Finding the share of Pb replaced by Ge that gives PbSe (rock salt) the Young's modulus we want

So, for PbSe (rock salt): which share of Pb replaced by Ge brings its Young's modulus to 79 GPa, to within 2 GPa? We'll work it out with PBE, using VASP. We can only run it at 0, 25, 50, 75 and 100 %, so those are the settings to pick from.

Starting at 0 %, we get 67 GPa.

Too low on the first try, and that was at the end of the range, so there is nothing further in that direction. We go to 50 %, which comes out at 80 GPa.

That's within the tolerance of the target, so we can stop here.